The question was what biaxial strain in the (0001) plane brings the density of Zn2SiSnO6 (R3) to 5.901 g/cm³, give or take 0.009 g/cm³. I searched for the answer with PBEsol in VASP 6.6.1. Of all the settings, only 0, +0.8, +1.6 and +2.4 % are open to me for runs.

Starting at 0 %, I got a value of 6.090 g/cm³.

The value so far was too high. Since stretching a crystal usually lowers its density, I knew which side to go to, and the next run at +1.6 % gave 5.965 g/cm³.

A linear estimate from the two latest runs gives about +2.42 %. The nearest available setting is +2.4 %, and there the result was 5.901 g/cm³.

Close enough to the target, so I stopped here.